At what strain along [001] under uniaxial stress does Si2N2O (Cmc2_1) arrive at a band gap of 5.26 eV, give or take 0.01 eV? The search below answers this with MS2 calculations in GPAW. The structures themselves were not optimized in this step but had already been relaxed with PBEsol. Because runs can only be performed at -1, 0, +1 and +2 %, the question comes down to choosing among these settings.

Starting at 0 %, the calculation returns 5.43 eV.
Too high, then. With just one result there is no telling which way to turn, so the search tries +2 % next and obtains 5.27 eV.
With that, the target of 5.26 eV is met within the tolerance, and two runs turned out to be enough.